# The maximum zone-centre phonon frequency without LO shift of crystals that contain iodine and a search for a set value

The task is to find which of 16 crystals that contain iodine has a maximum zone-centre phonon frequency without LO shift of 72.17 cm⁻¹, to within 10.00 cm⁻¹. We work through the candidates one by one. The calculations use PBEsol in VASP 6.6.1. Below is the mean nearest-neighbour distance of each candidate. These numbers are from earlier calculations.

```
candidate          structure  mean nearest-neighbour distance (Å)
Cd2PI                   P3m1                                 2.59
Cs2GeI6                Fm-3m                                 3.04
Ba2IN                   R-3m                                 3.01
Tl3IBr2                P-6m2                                 3.31
AgBiPI                   R3m                                 2.80
FePI                  Pmn2_1                                 2.34
CaIF                  P4/nmm                                 2.65
SrCaPI                  Pmm2                                 2.86
CsSr2AsI2              P-6m2                                 3.35
RbGeI2Br                  Cm                                 2.87
CsPbI3      cubic perovskite                                 3.39
Cs2RbI3               I4/mmm                                 3.72
SrAg4Se2I2            P4/mmm                                 2.74
Ag2IBr                   R3m                                 2.70
CsRbZrI6               F-43m                                 3.12
K3IO                   Pm-3m                                 2.85
```

Among crystals that contain iodine, a larger mean nearest-neighbour distance mostly goes with a lower maximum zone-centre phonon frequency without LO shift. This is known from earlier results. It guided my choice. The search begins with K3IO. Its maximum zone-centre phonon frequency without LO shift is 214.47 cm⁻¹. The value is too high, so the next crystal needs a larger mean nearest-neighbour distance. We try CsSr2AsI2 (3.35 Å) and get 166.83 cm⁻¹. That value is too high. We move to a larger mean nearest-neighbour distance and take Cs2RbI3, whose mean nearest-neighbour distance is 3.72 Å. The result is 70.12 cm⁻¹. That matches the target of 72.17 cm⁻¹ within the tolerance. The search ends with this crystal.